### Which of the crystals of three elements comes closest to the wanted Young's modulus

This page tracks a search through 10 crystals of three elements for a Young's modulus of 38.1 GPa within 8.0 GPa, with each candidate calculated separately in SevenNet at the SevenNet-0 level. From previous calculations we already know the mean nearest-neighbour distance of each candidate. These values are listed here.

```json
[
  {"candidate": "Mg10GeBi (C2)", "mean nearest-neighbour distance (Å)": 3.094},
  {"candidate": "WSiGe (Pmmn)", "mean nearest-neighbour distance (Å)": 2.635},
  {"candidate": "LiBiO3 (R-3c)", "mean nearest-neighbour distance (Å)": 1.974},
  {"candidate": "Zr2NbO6 (Immm)", "mean nearest-neighbour distance (Å)": 2.192},
  {"candidate": "Ga2GeS (I-42d)", "mean nearest-neighbour distance (Å)": 2.457},
  {"candidate": "CoRuSn8 (I-4c2)", "mean nearest-neighbour distance (Å)": 2.732},
  {"candidate": "CrMoN2 (R-3m)", "mean nearest-neighbour distance (Å)": 2.075},
  {"candidate": "MnCo6Pt (P4/mmm)", "mean nearest-neighbour distance (Å)": 2.513},
  {"candidate": "GaBAs2 (I-42d)", "mean nearest-neighbour distance (Å)": 2.205},
  {"candidate": "Sc6InN7 (R-3m)", "mean nearest-neighbour distance (Å)": 2.256}
]
```

For crystals of three elements, earlier results suggest that the mean nearest-neighbour distance and the Young's modulus mostly move in opposite directions, so those with a larger mean nearest-neighbour distance tend to have a lower Young's modulus. This guides the choice. Starting with Zr2NbO6, the Young's modulus is 214.7 GPa. The target lies below this value. The next crystal should have a larger mean nearest-neighbour distance, and Mg10GeBi, at 3.094 Å, is chosen. Its result is 19.8 GPa. Below target. The next choice is CoRuSn8, with a smaller mean nearest-neighbour distance of 2.732 Å. Its result is 37.3 GPa. That matches the target of 38.1 GPa closely enough, and this crystal is the one the search was after.